Screening crystals of space group P1 for maximum atomic spin moment

Which of 13 crystals of space group P1 has a maximum atomic spin moment of 1.80 μB, within 0.10 μB? The maximum atomic spin moment is calculated with PBE in the unnamed plane-wave code, one candidate at a time.

Earlier calculations give the volume per atom for every candidate, as listed below.

| candidate | volume per atom (Å³) |
|---|---|
| MnZnO2 | 12.7 |
| Na3LiFe4S8 | 22.3 |
| Ti2TaVO8 | 11.0 |
| Ti3WO8 | 10.1 |
| CrW4MoN6 | 10.1 |
| V3WO8 | 9.9 |
| Fe4Ni3PdPt4 | 13.4 |
| Li2CuWMoO8 | 11.3 |
| Fe4NiPd3Pt4 | 14.2 |
| Na3LiFe4O8 | 13.2 |
| Fe2NiPdPt2 | 13.8 |
| Co2NiCu3Ir2 | 12.4 |
| TiVP4O14 | 13.4 |

Among crystals of space group P1, a larger volume per atom has mostly gone with a larger maximum atomic spin moment in earlier results. The search uses this to pick the next candidate.

The first candidate is Ti2TaVO8, with a maximum atomic spin moment of 1.32 μB. Too low, so the search moves to a larger volume per atom. Co2NiCu3Ir2, with 12.4 Å³, gives 1.83 μB. The search ends with this crystal, which meets the target of 1.80 μB after two runs.